To find which of 9 zirconium vacancies has a defect formation energy of 16.03 eV within 0.50 eV, I calculated the candidates one by one using UPET at the PET-OMat-S level. The outward shift of the neighbours of each candidate is known from earlier calculations and is listed in the following table.

```
candidate    crystal structure                                              defect  mean outward shift of neighbours (Å)
Zr3CN2                   P-3m1  Zr vacancy (next to 3 C and 3 N), cell of 23 atoms                                  0.09
ZrHfSe4                   R-3m                        Zr vacancy, cell of 23 atoms                                  0.01
Zr4Co4BiSb3              P-43m          Zr vacancy (site 1 of 2), cell of 23 atoms                                  0.04
Zr2PtIr3Si4              P-4m2                        Zr vacancy, cell of 29 atoms                                  0.00
ZrRe2                 P6_3/mmc                        Zr vacancy, cell of 35 atoms                                 -0.03
ZrTi2N3                 I4/mmm                        Zr vacancy, cell of 29 atoms                                  0.07
Zr4Co7Si6                Im-3m                        Zr vacancy, cell of 33 atoms                                 -0.07
ZrHfSi2O8                  I-4                        Zr vacancy, cell of 59 atoms                                  0.20
ZrSiO4                  I4_1/a                        Zr vacancy, cell of 23 atoms                                  0.14
```

In earlier results for zirconium vacancies, those with a larger outward shift of the neighbours mostly had a higher defect formation energy. I relied on this when choosing the next candidate. I began with the Zr vacancy in ZrRe2, which gave 3.40 eV. To bring the value up, I chose the Zr vacancy in ZrSiO4, whose outward shift of the neighbours is larger at 0.14 Å. Its result was 16.29 eV. Its value matches the target of 16.03 eV within the tolerance, so this is the crystal I was looking for.